Crystals of space group R3m that contain selenium screened by volume per atom

Calculations with rev-vdW-DF2 in VASP 6.6.1 were made for one candidate after another, to find among 9 crystals of space group R3m that contain selenium one with a volume per atom of 29.7 Å³ within 0.4 Å³.

The known values of mean atomic mass for the candidates were:

```
candidate    mean atomic mass (u)
ZnSnSe2                      85.5
SnPb4SeS4                   115.5
PtSeS                       102.0
Al2SeS                       41.2
GeSnTeSe                     99.5
Sc3BiTe4Se2                 101.2
HgSnSe2                     119.3
NaGaSeS                      50.9
MnNiSe2                      67.9
```

For crystals of space group R3m that contain selenium, earlier results showed that the volume per atom was mostly larger where the mean atomic mass was higher. The search made use of this.

First, PtSeS was calculated, giving 20.3 Å³.

A result that low called for a higher mean atomic mass. The next candidate, HgSnSe2, with a mean atomic mass of 119.3 u, gave 30.7 Å³.

A straight line through the last two results put the target at a mean atomic mass of about 117.6 u. Of the remaining candidates, SnPb4SeS4 (115.5 u) came nearest and gave 26.6 Å³.

The search was stopped at this point. Judged by the results and by the rule behind the search, the crystal sought should have had a mean atomic mass from 115.5 u to 119.3 u. None of the untried candidates lay within these bounds. The closest value recorded, 30.7 Å³, belonged to HgSnSe2.